I looked for a crystal among 10 crystals of space group P31m with a bulk modulus of 183 GPa within 6 GPa, calculating one candidate at a time with PBEsol in the unnamed plane-wave code.

Below is the mean nearest-neighbour distance of each candidate, taken from earlier calculations.

```
candidate    mean nearest-neighbour distance (Å)
AlGa3In2Sb6                               2.6757
Zr2TiZn3N6                                2.0019
Si3Ge6SnPb2                               2.5121
In6As5N                                   2.4321
Hg6Te3SeS2                                2.6308
Cd6SeS5                                   2.5298
SiSn5C6                                   2.0487
Al2Ga3InN6                                1.9311
Cd5HgSeS5                                 2.5320
ZrTi2Zn3N6                                1.9811
```

For crystals of space group P31m, earlier results show a lower bulk modulus mostly in those with a larger mean nearest-neighbour distance. The search follows this. The first candidate is In6As5N, with a bulk modulus of 63 GPa. That is too low, so the next candidate has a smaller mean nearest-neighbour distance: Al2Ga3InN6, at 1.9311 Å. It gives 183 GPa. This crystal is the one being sought, so the search ends after two runs.